The electron affinity is to be calculated with PBE in VASP 6.6.1, one crystal at a time, until one of 13 films that contain antimony is found with a value of 3.93 eV, within 0.03 eV. Lattice and atomic positions were taken from an earlier relaxation carried out with PBEsol. Before the search starts, the band gap of the candidates is already available from earlier calculations. The values are collected here.

| candidate | crystal structure | film | band gap (eV) |
|---|---|---|---|
| Al4GaSbAs4(11-20) | R3m | 8.2 Å | 0.88 |
| InSb(110) | zinc blende | 9.2 Å | 0.73 |
| BaTaSbO6(11-20) | P312 | 5.4 Å | 2.58 |
| AlGa2Sb2As(010) | Imm2 | 8.5 Å | 0.65 |
| AlSb(110) | zinc blende | 8.7 Å | 0.69 |
| In2SbN(11-20) | R3m | 3.9 Å | 0.97 |
| LaSbO4(100) | Pbcn | 8.1 Å | 2.52 |
| SbPO4(010) | P2_1/m | 18.2 Å | 3.64 |
| Si15Sb2N18(0001) | – | 7 Å, Sb at the surface | 1.50 |
| AlGaInSb3(100) | Imm2 | 11.1 Å | 0.49 |
| Ga5Sb3As2(11-20) | R3m | 8.4 Å | 0.72 |
| In2SbP(11-20) | R3m | 6.6 Å | 0.30 |
| Ge2Sb2Te5(110) | P-1 | 10.1 Å | 0.25 |

The choice of candidates is guided by a trend seen in earlier results for films that contain antimony: where the band gap is larger, the electron affinity is mostly smaller. Candidate 1 is AlGa2Sb2As(010), giving 3.99 eV. The value is too high, so the search turns to a larger band gap: Al4GaSbAs4(11-20), at 0.88 eV, gives 4.20 eV. The result for Al4GaSbAs4(11-20) moved away from the target, against the rule of thumb, so the band gap is not all that counts. The search continues. Because the last result exceeds the target, Si15Sb2N18(0001) is taken next for its larger band gap of 1.50 eV. Its result is 3.70 eV. Joining the last two results by a straight line gives a band gap of roughly 1.21 eV for the target. The nearest candidate left is In2SbN(11-20) (0.97 eV), and it gives 3.94 eV. This crystal is the one that was looked for, so the search ends here.